The question is at which share of S replaced by P the volume per atom of LaS (rock salt) reaches 25.032 Å³, within 0.100 Å³. Calculations with PBEsol in VASP are used to answer it. The accessible settings are limited to 0, 25, 50, 75 and 100 %.

Starting at 0 %, the calculation returns 24.428 Å³. The opening run, at an outermost setting, returned a value below the target. All remaining candidates lie on one side of it. The search continues with 50 %, which gives 25.554 Å³.

The last two runs define a straight line that meets the target at roughly 27 %. The setting 25 % lies closest to this. It gives 24.979 Å³. This meets the target of 25.032 Å³ within the tolerance. Three runs were needed in total.

All runs discussed so far are collected in the following table, in the order of their execution.

```json
[
  {"share replaced (%)": 0, "volume per atom (Å³)": 24.428},
  {"share replaced (%)": 50, "volume per atom (Å³)": 25.554},
  {"share replaced (%)": 25, "volume per atom (Å³)": 24.979}
]
```